The runs below seek the thickness of a film with (001) faces at which CO2 (P4_12_12) has a mean nearest-neighbour distance of 1.286 Å, within 0.003 Å. All of them were carried out with r2SCAN in the unnamed plane-wave code. The settings available for runs are 4.2, 7.1, 9.9 and 12.7 Å, and each run uses exactly one of them.

Starting at 7.1 Å, the value obtained is 1.316 Å. Being too high, this first value calls for a second run to find the direction. At 9.9 Å the result is 1.330 Å. The result moved in the wrong direction, so the next calculation is placed on the opposite side, at 4.2 Å. It gives 1.286 Å. With this the search was complete, since the result is within the tolerance.